# A search for a set volume per atom across crystals of space group P-43m

We calculate the volume per atom of 12 crystals of space group P-43m one by one with r2SCAN in the unnamed plane-wave code until one lands within 0.700 Å³ of 33.626 Å³. Below, the table shows the mean atomic mass already available for all candidates.

```
candidate  mean atomic mass (u)
Be4SeS3                      26
FeCu3S4                      47
InB3As4                      56
Ga3In5Pt4                   130
Si3As4                       55
Be4SO3                       15
Ga3In5Ni4                    85
Al3InAs4                     62
CuAg3I4                     112
Zn3PbTe4                    114
Ga3In5Pd4                   101
HgPb3Se4                    142
```

Earlier results show a trend within crystals of space group P-43m. A higher mean atomic mass mostly comes with a larger volume per atom, which points to the next candidate.

1. First, FeCu3S4 yields 18.905 Å³.
2. The value undershoots, so we select Zn3PbTe4, whose mean atomic mass of 114 u is higher. This gives 33.036 Å³.

This crystal meets the target of 33.626 Å³, so the search ends after two runs.